The task was to set the pressure so that TiNi2WSi4 (P2/m) had a density of 7.32 g/cm³, within 0.02 g/cm³. Calculations with PBE in VASP answered it. We could run the calculations at 0, 2, 4 and 8 GPa and at no other settings.

At 0 GPa, the first run gave 7.13 g/cm³. So far the result was too low. It is known that pressure raises the density. That pointed to 2 GPa as the next setting. The run gave 7.22 g/cm³. From the last two runs, a straight line gave about 4.2 GPa. We took 4 GPa, the closest available. It gave 7.31 g/cm³. This lay within the tolerance of the target, so we stopped.

The runs were as follows, in order.

| pressure (GPa) | density (g/cm³) |
|---|---|
| 0 | 7.13 |
| 2 | 7.22 |
| 4 | 7.31 |